The biaxial strain in the (0001) plane is sought at which ZrSiC2 (P3m1) has a strain normal to the plane of -0.7 % within 0.1 %. Each run is a MACE-MPA-0 calculation in MACE. Calculations are available only at -1.5, -0.75, +0.75 and +1.5 %.

Starting at +1.5 % gives -1.3 %. The value so far is too low. Since a crystal that is stretched in a plane usually gets thinner across it, the next setting is +0.75 %, which gives -0.7 %. This meets the target within the tolerance, and no further runs are needed.